Among 11 crystals that contain gallium, we look for one whose band gap lies within 0.10 eV of 0.90 eV. The calculations use the unnamed code at the r2SCAN+D3(BJ) level, one candidate at a time.

Earlier calculations give the following values of formation energy for the candidates.

```
candidate,structure,formation energy (eV/atom)
GaInSe2,R3m,-0.6455
GaAlP2,I-42d,-0.6225
AlGa3Te10,P1,-0.3054
AlGa2Ag3Se3S3,Cm,-0.2993
GaAuO2,P4/mmm,-0.5000
NaGaTeSe,P-6m2,-0.2453
ScGaIn2O6,R3,-2.4047
Ga2CuAgTe2Se2,C2,-0.3972
ScGa3O6,R32,-2.5213
AlGa2In3N6,Cm,-0.5142
GaInTeSe,R3m,-0.5369
```

For crystals that contain gallium, earlier calculations indicate that a smaller band gap mostly accompanies a higher formation energy. The candidates are ranked accordingly.

The first candidate is ScGa3O6, with a calculated band gap of 3.95 eV.

The result lies above the target. We therefore move to a higher formation energy and try GaInTeSe (-0.5369 eV/atom), which gives 0.96 eV.

The value is close enough to 0.90 eV, so this is the crystal required.